We look for the pressure at which ZnSe (rock salt) has a density of 6.51 g/cm³. A difference of 0.03 g/cm³ is allowed. The runs use r2SCAN in VASP 6.6.1. We can only run the calculation at 0, 2, 4 and 8 GPa. No other settings are available.

At 8 GPa, the first run gives 6.92 g/cm³. With the value too high, and knowing that pressure raises the density, we choose 2 GPa. This run gives 6.53 g/cm³. This is close enough to 6.51 g/cm³. The search ends after two runs.